### Screening crystals that contain sulfur by effective electron mass

Among 15 crystals that contain sulfur, which one reaches an effective electron mass of 0.456 mₑ within 0.050 mₑ? The effective electron mass is calculated for a single candidate at a time, using rVV10 in the unnamed plane-wave code.

Earlier calculations provide the minimum direct gap of every candidate. We collect them in the following table.

| candidate | minimum direct gap (eV) |
|---|---|
| H2C5S2N2 (P2_1/c) | 1.501 |
| PtS2 (CdI2 type) | 0.689 |
| PtSnS4 (P2/m) | 1.087 |
| InBiS3 (R3m) | 1.030 |
| Al2Bi2Te3S3 (Pm) | 0.606 |
| GaInS2 (P6_3mc) | 0.558 |
| Mo4Te3Se4S (Pm) | 0.786 |
| V2Pd3S8 (P-3m1) | 1.257 |
| Y3GeSbS7 (P3m1) | 1.184 |
| W2MoS6 (P3m1) | 1.408 |
| CS2 (Pnma) | 2.792 |
| PbAs2Te2S2 (R-3m) | 0.360 |
| GeBi2Sb2S7 (P3m1) | 0.465 |
| GeSnS4 (P-3m1) | 0.927 |
| BiSBr (Pnma) | 1.824 |

Previous results for crystals that contain sulfur point to a simple trend, in which those with a larger minimum direct gap mostly also have a larger effective electron mass. The choice of candidates follows this trend.

Our first choice is GeSnS4. Its effective electron mass is 0.399 mₑ. The result is below the target, so we pick a crystal with a larger minimum direct gap. PtSnS4, at 1.087 eV, gives 0.477 mₑ. So this is the crystal in question, and no further candidates need to be checked.